Strain along [010] under uniaxial stress as a control on the density of W2MoO9 (Cmmm)

The aim is to find the strain along [010] under uniaxial stress at which W2MoO9 (Cmmm) attains a density of 5.647 g/cm³, to within 0.010 g/cm³. Calculations with PET-OMAD-S in UPET provide the answer. Runs are available at -2.4, -1.2, 0, +1.2 and +2.4 % and at no other settings.

At 0 %, the first calculation yields 5.601 g/cm³. The value so far is too low. Since stretching a crystal usually lowers its density, the search moves to −2.4 %, which gives 5.701 g/cm³. Drawing a straight line through the two latest results puts the target near −1.1 %. At −1.2 %, the closest setting on offer, the result is 5.651 g/cm³. This meets the target of 5.647 g/cm³ within the tolerance, so no further runs are needed.